## Search among crystals that contain silicon for a target minimum direct gap

Objective: a minimum direct gap of 3.55 eV ± 0.20 eV among 16 crystals that contain silicon. Method: PBE in CP2K, one candidate per run. The geometries were taken from a previous relaxation with PBEsol.

Values of mean atomic mass, available for all candidates, are given in the following table.

```
candidate              mean atomic mass (u)
Si6GeC7 (R3m)                            23
MgSiN2 (I-42d)                           20
Sr2Ca2SiGe (Pmn2_1)                      59
ScInSiGeO7 (P1)                          34
Hf4Si2GeSnO16 (P-4m2)                    51
Si3SnO8 (Cmmm)                           28
TiSi3O8 (R3m)                            22
HfSi5C6 (P3m1)                           33
TiSi3O8 (P-43m)                          22
Zr5SiN8 (R-3m)                           43
ZrSi3O8 (P3m1)                           25
TiSiO4 (P-3m1)                           23
ZnSiH2O4 (Pm)                            20
Zr2HfSi2GeN8 (Cm)                        43
ZrSi2GeO8 (C2)                           29
SiGe2PbO8 (Cmmm)                         42
```

Guiding rule, from earlier results for crystals that contain silicon: the mean atomic mass and the minimum direct gap mostly move in opposite directions, so a higher mean atomic mass points to a smaller minimum direct gap.

Run 1: HfSi5C6, 1.31 eV. The result is too low. ZnSiH2O4, with a lower mean atomic mass (20 u), follows and gives 3.63 eV. The value agrees with 3.55 eV within tolerance, which identifies this crystal as the one being searched for.